The aim is a minimum direct gap of 1.25 eV for WMoSe4 (P-6m2), within 0.01 eV, and the setting to vary is the biaxial strain in the (0001) plane. Each run is a PBE+D3(BJ) calculation in VASP. For this question I work with the settings -0.75, 0, +0.75 and +1.5 % only, because those are the ones at which a run can be done.

At 0 % I obtain 1.33 eV. The result lies above the target, and a second run is needed to find the direction. At +0.75 % it comes out at 1.25 eV. This is close enough to the target of 1.25 eV, and the search ends after two runs.